### Pressure as a means of fixing the volume per atom of KLiNb2O6 (R32)

The question is at which pressure the volume per atom of KLiNb2O6 (R32) comes to 11.57 Å³ to within 0.05 Å³. It is answered by calculations with PBEsol in VASP. Calculations can be carried out at the following settings only: 0, 4, 8 and 16 GPa.

Starting at 0 GPa, the calculation yields 11.90 Å³. At this stage the result is too high, and pressure lowers the volume per atom. Setting 8 GPa is therefore run next. It gives 11.27 Å³. Drawing a straight line through the two latest results puts the target near 4.2 GPa, so the next run is at 4 GPa. It gives 11.56 Å³. That lies within the tolerance, and no further runs are needed.

The table below records every run in the sequence in which it was made.

```
pressure (GPa)	volume per atom (Å³)
0	11.90
8	11.27
4	11.56
```